### The density of crystals of space group Cm: looking for a target value

The target is a density of 4.659 g/cm³, within 0.050 g/cm³, among 11 crystals of space group Cm. Calculations with r2SCAN in the unnamed plane-wave code were done for one candidate at a time.

The following table lists the known mean atomic mass of each candidate.

| candidate | mean atomic mass (u) |
|---|---|
| Al2GaInSb4 | 90.69 |
| Si3GeSn2 | 65.72 |
| Ga6PN5 | 43.28 |
| ZrSn3O8 | 47.95 |
| Ge2Sn3C | 85.57 |
| Ti3TaSi8 | 45.77 |
| B4SbAsP2 | 37.73 |
| MgZn4S2O3 | 39.79 |
| Sn4TeSe2S5 | 76.72 |
| NbAl2SbO8 | 33.05 |
| GaB3P2N2 | 24.01 |

The choice of candidates was guided by earlier results for crystals of space group Cm, in which a higher mean atomic mass is mostly accompanied by a higher density. The calculation for Ga6PN5, the first candidate, gives 5.475 g/cm³. Since the result is too high, I moved to GaB3P2N2, whose mean atomic mass is lower at 24.01 u, and this gives 3.601 g/cm³. The last two results give a linear estimate of about 34.89 u for the mean atomic mass. Among those left, NbAl2SbO8 comes nearest at 33.05 u, and its result is 4.673 g/cm³. The result is within the tolerance of the target, which means this is the crystal being looked for. The search took three runs.